For Ba2TaInO6 (P4/mmm), the share of Ba replaced by Sr giving a mean nearest-neighbour distance of 2.188 Å within 0.002 Å is located with MACE-MPA-0 calculations in MACE 0.3.16. Calculations are available only at 0, 25, 50, 75 and 100 %.

We start at 25 %, which gives 2.195 Å. Too high, but with one run the direction is unknown. A second run at 50 % gives 2.187 Å. The result matches the target of 2.188 Å within tolerance, and no further runs are needed.